The aim is to identify, among 9 crystals of space group Pm that contain selenium, one with a band gap of 0.6 eV (within 0.1 eV), calculating candidates one after another with PBEsol in Quantum ESPRESSO.

Earlier calculations provide the formation energy of each candidate, as given in the table below.

| candidate | formation energy (eV/atom) |
|---|---|
| Rb2Se2SN2O3 | −0.478 |
| Ba2TeSeO6 | −1.938 |
| Al4TeSeS2 | −0.584 |
| Hg4TeSe2S | −0.148 |
| ZnHgSe2O8 | −0.745 |
| Cd3HgTe2Se2 | −0.369 |
| Cd2Hg8TeSeS8 | −0.247 |
| ZnHgSeSO8 | −1.020 |
| Zn2Hg4Te3Se2S | −0.246 |

For crystals of space group Pm that contain selenium, earlier results indicate that the band gap is mostly smaller where the formation energy is higher. This relation was used to choose candidates. The first candidate is Cd3HgTe2Se2, with a calculated band gap of 0.0 eV. Since the value is below the target, the next choice is ZnHgSe2O8, whose formation energy is lower at −0.745 eV/atom. The result is 1.4 eV. A linear estimate from the last two results places the target near a formation energy of −0.530 eV/atom, so Rb2Se2SN2O3, at −0.478 eV/atom the closest among those left, is calculated next. It yields 1.1 eV. Based on the results so far and the rule guiding the search, the sought crystal should have a formation energy between −0.478 eV/atom and −0.369 eV/atom. None of the untried candidates falls in this interval, so the search ended without a match after three runs. The closest result was that of Rb2Se2SN2O3, at 1.1 eV.